Sought here is the biaxial strain in the (100) plane at which RuO4 (C2/c) attains a band gap of 2.553 eV, within 0.005 eV, as calculated with SCAN in VASP. The crystal structures were relaxed with r2SCAN+D3(BJ) before these calculations. At present, runs can be set up at -3, -2, -1 and 0 % only.

Starting at −1 %, the calculation yields 2.521 eV. Since the value is too low and the direction is not yet known, a second run follows at −2 %, giving 2.491 eV. A straight line through the last two runs reaches the target at about +0.1 %. The nearest available setting is 0 %, which gives 2.551 eV. This lies within the tolerance, and the search ends here.